The biaxial strain in the (0001) plane at which the effective hole mass of Ga4In4Se7S (P3m1) reaches 0.347 mₑ, within 0.006 mₑ, was determined by calculations with r2SCAN+D3(BJ) in VASP 6.6.1. Only -0.75, 0, +0.75 and +1.5 % are available as settings for these runs.

A first run was made at -0.75 % and gave 0.463 mₑ. Since the first run already used an extreme setting and its value came out too high, the search could only continue in one direction. The next run was made at +0.75 %, which gave 0.391 mₑ.

By a linear estimate through the last two runs, about +1.67 % would be needed. At +1.5 %, the nearest setting available, 0.346 mₑ was obtained. This agrees with the target of 0.347 mₑ within the tolerance. In total, three runs were made.